## Finding the biaxial strain in the (110) plane at which CdCu2SnTe4 (I-42m) reaches a chosen strain normal to the plane

In this example we ask at which biaxial strain in the (110) plane the strain normal to the plane of CdCu2SnTe4 (I-42m) reaches 1.0 %, within 0.2 %. We answer the question with calculations using PBEsol in GPAW 26.7.0. Only the settings -2.4, -1.2, +1.2 and +2.4 % are available for the calculations.

We begin at +2.4 % and obtain -1.9 %.
The value so far is too low. We know that a crystal that is stretched in a plane usually gets thinner across it, so the next setting to try is -1.2 %. It gives 1.1 %.
This is within the tolerance of the target, so the search ends here after two runs.